We want to find the strain along [001] under uniaxial stress at which Al4SbAs2P (Pm) has a minimum direct gap of 0.60 eV, give or take 0.01 eV. To do so, we run calculations with PBEsol in VASP. It helps to keep in mind that the calculations cover just 0, +0.8, +1.6 and +2.4 %, and nothing beyond these settings.

The first run, at 0 %, gives 0.68 eV.

The first run already used a setting at one end of the available range, and its result came out too high. That leaves only settings on one side to try, so the next run uses +1.6 %. It gives 0.60 eV.

That result lies within the tolerance, and the search ends here, after two runs.